We search 8 crystals that contain zinc for one with a transverse speed of sound of 1.72 km/s within 0.06 km/s, calculating the transverse speed of sound with PBE in GPAW for one candidate at a time. Earlier calculations report the volume per atom of all candidates, and the table below summarises these values.

| candidate | volume per atom (Å³) |
|---|---|
| NbZn3 (Cu3Au type) | 15.2 |
| MgZnIn4O8 (F-43m) | 13.2 |
| Zn3TeSeS (P3m1) | 24.2 |
| LuZnAlPd (F-43m) | 17.6 |
| ZnCd2SeS2 (P3m1) | 25.1 |
| Y2ZnSe4 (spinel) | 27.2 |
| ZnHg2Te3 (Imm2) | 34.0 |
| Zn2Cd2Te2SeS (Pmm2) | 28.4 |

We rely on earlier results for crystals that contain zinc, in which a larger volume per atom mostly accompanies a lower transverse speed of sound, to select among the candidates.

For Zn3TeSeS, the first candidate, we obtain a transverse speed of sound of 2.32 km/s. The value exceeds the target, and we choose Zn2Cd2Te2SeS, whose volume per atom is larger at 28.4 Å³. It gives 1.90 km/s. Being above the target, this points to a crystal with a larger volume per atom, and ZnHg2Te3, at 34.0 Å³, yields 1.50 km/s. Search terminated without result. From the results so far and the search rule, the sought crystal should have a volume per atom between 28.4 Å³ and 34.0 Å³. None of the untried candidates falls in this interval. Closest value obtained: 1.90 km/s, for Zn2Cd2Te2SeS.